Tuning the biaxial strain in the (010) plane to reach a chosen in-plane stress for SiGe (Cm)

We wanted to find the biaxial strain in the (010) plane at which the in-plane stress of SiGe (Cm) came to 1.3 GPa, within 0.3 GPa, and answered this with MACE-MPA-0 calculations in MACE. Calculations were limited to the settings -1.6, -0.8, +0.8 and +1.6 %.

A first run was made at -1.6 %. It gave -2.7 GPa.

The result so far was too low. Since more stretching needs more tensile stress, the next run used -0.8 %, which gave -1.3 GPa.

Drawing a straight line through the last two results, we estimated the target at about +0.69 %. We ran at +0.8 %, the nearest available setting, and obtained 1.3 GPa.

The result was close enough to 1.3 GPa, within the tolerance, and the search stopped here.